Here the question is which of 11 films that contain titanium gives a density of states near the Fermi level of 1.4 states/eV per atom. A deviation of 0.1 states/eV per atom is allowed. The density of states near the Fermi level is calculated candidate by candidate, using PBEsol in VASP 6.6.1.

For each candidate, the mean nearest-neighbour distance has already been calculated. The values are collected below.

```
candidate        crystal structure                     film  mean nearest-neighbour distance (Å)
TiAg(100)                   P4/nmm                    4.3 Å                                 2.68
TiCoSi(010)                   Pnma                    5.5 Å                                 2.34
TiCd(100)                   P4/nmm                    7.2 Å                                 2.75
Ti3WC4(11-20)                 R-3m                    7.6 Å                                 2.06
Ti2W3(110)                       –  11 Å, Ti at the surface                                 2.69
HfTi2N3(110)                I4/mmm                    6.5 Å                                 2.06
Ti2CuAu(110)                  P4mm                    9.0 Å                                 2.59
Ti2Ni2SiGe(010)             P2_1/m                    7.3 Å                                 2.36
TiAl4Ni(010)                  Amm2                    3.9 Å                                 2.48
HfTiC(010)                    Cmmm                   15.3 Å                                 2.15
Zr2HfTiN2(010)                Amm2                   15.2 Å                                 2.16
```

For films that contain titanium, earlier results link two properties. When the mean nearest-neighbour distance is larger, the density of states near the Fermi level is mostly higher. The search follows this trend.

The first calculation is for HfTi2N3(110). It gives a density of states near the Fermi level of 0.4 states/eV per atom.

The result is below the target. A crystal with a larger mean nearest-neighbour distance is needed. TiCd(100) has a mean nearest-neighbour distance of 2.75 Å, and it gives 1.3 states/eV per atom.

TiCd(100) gives 1.3 states/eV per atom. This meets the target of 1.4 states/eV per atom. The search took two runs.